The question here is at which strain along [110] under uniaxial stress the mean nearest-neighbour distance of CaTiO3 (I4/mcm) reaches 2.0650 Å, within 0.0004 Å, and calculations with SOGGA11 in VASP are used to answer it. Only the settings -1.5, -0.75, 0, +0.75 and +1.5 % are open to calculation, which means that the value in question has to be located within this fixed set.

The first run, at 0 %, gives 2.0641 Å. It is known that stretching a crystal usually moves its atoms apart. With the current value too low, this fixes the side on which the search must continue, and the run with +0.75 % returned 2.0651 Å. That is close enough to 2.0650 Å, so no further run is needed.